A search was made for the pressure that brought the change in volume per atom of Na3ScI6 (Fm-3m) to -13.0 %, within 0.6 %, using calculations with PET-MAD-S 1.6 in UPET. The calculations were restricted to 1.5, 3, 4.5 and 6 GPa, and no other settings were available.

The initial setting was 6 GPa, for which -19.3 % was obtained. Since the first run already lay at an end of the range and fell below the target, the remaining choices lay on a single side. The search moved to 4.5 GPa, where the result was -16.4 %. A linear estimate from the last two runs placed the target near 2.7 GPa. The run was made at the closest available setting, 3 GPa, and gave -12.7 %. The value was within the tolerance, so the search concluded after three runs.